Question: at which pressure does the lattice parameter c of NaLi2TiCuSe4 (P-42m) reach 5.685 Å, within 0.009 Å? Calculations with PBE in CP2K are used to find out. We can set up runs at 0, 1, 2 and 4 GPa and at no other setting.

Starting at 0 GPa, the calculation gives 5.743 Å.

Current value too high. As pressure usually shortens the lattice parameters, 1 GPa is the setting to try now. It gives 5.689 Å. Target reached, and the search ends after two runs.